### Finding the biaxial strain in the (001) plane that gives Ga3Fe (P4_2/mnm) a set effective hole mass

For Ga3Fe (P4_2/mnm), the biaxial strain in the (001) plane that gives an effective hole mass of 0.9 mₑ, within 0.1 mₑ, is sought with PBE calculations in GPAW 26.7.0. Runs can be made at -1, 0, +1 and +2 % and at no other settings.

The search starts at 0 % and gets 1.6 mₑ.
The value exceeds the target, and the right direction is not yet clear. At −1 %, the result is 2.1 mₑ.
A straight line through the last two runs reaches the target at about +1.4 %. The nearest available setting, +1 %, gives 1.4 mₑ.
A linear estimate from the last two runs puts the target near +2.4 %. The closest setting, +2 %, yields 0.9 mₑ.
The run at +2 % lands within tolerance: 0.9 mₑ. Total: four runs.